# Density of SiO2 (P6_322) as a function of share of Si replaced by Ge

Calculations with MACE-MPA-0+D3(BJ) in MACE 0.3.16 were used to find the share of Si replaced by Ge giving SiO2 (P6_322) a density of 2.10 g/cm³, within 0.06 g/cm³. Only the settings 0, 25, 50, 75 and 100 % were available for the runs.

At 75 %, the first run gave 2.99 g/cm³. The result exceeded the target, but a single run gave no direction. A second run at 50 % gave 2.73 g/cm³. The right way, but not far enough: a run at 25 %, further along, gave 2.43 g/cm³. Still short of the target after a step in the right direction, the search continued to 0 %. It gave 2.12 g/cm³. With this the target was reached within the tolerance. The search took four runs in total.